# Effect of share of Ga replaced by In on the density of AlGa3AsP3 (R3m)

The question is at which share of Ga replaced by In the density of AlGa3AsP3 (R3m) reaches 4.06 g/cm³, within 0.03 g/cm³. We answer it with LDA calculations in SIESTA. Keep in mind that the calculations are available at 0, 33.3, 66.7, 83.3 and 100 % and at no other settings.

A first calculation at 33.3 % returns 4.27 g/cm³.

The value is above the target. With only one point we cannot tell the direction, so we try 0 %, which gives 4.06 g/cm³.

This is acceptably close to the target of 4.06 g/cm³, so the search is complete.